For Si16Ge2SnPb (Pm), I want to know at which biaxial strain in the (001) plane the density equals 3.19 g/cm³ to within 0.01 g/cm³. I run tblite with GFN1-xTB at a series of settings to find out. Runs are possible only at 0, +1.5, +3 and +4.5 %, so the answer has to come from these settings.

At 0 % I get 3.26 g/cm³. The value so far was too high. Since stretching a crystal usually lowers its density, I moved to +1.5 %, on the side this points to, and obtained 3.19 g/cm³. This is within the tolerance, so I stopped the search after two runs.